### NaLiNb2O6 (R3): the biaxial strain in the (11-20) plane required for a specified density

To locate the biaxial strain in the (11-20) plane giving a density of 4.47 g/cm³ (within 0.01 g/cm³) for NaLiNb2O6 (R3), a series of PBE calculations was run in Quantum ESPRESSO 7.5. The grid of settings comprised -1.6, -0.8, 0, +0.8 and +1.6 % only.

The first run, at -0.8 %, gave 4.43 g/cm³. Because stretching a crystal usually lowers its density, and the result up to that point was too low, -1.6 % was chosen next. It gave 4.47 g/cm³. The result met the target of 4.47 g/cm³ within the tolerance, so no further runs were made.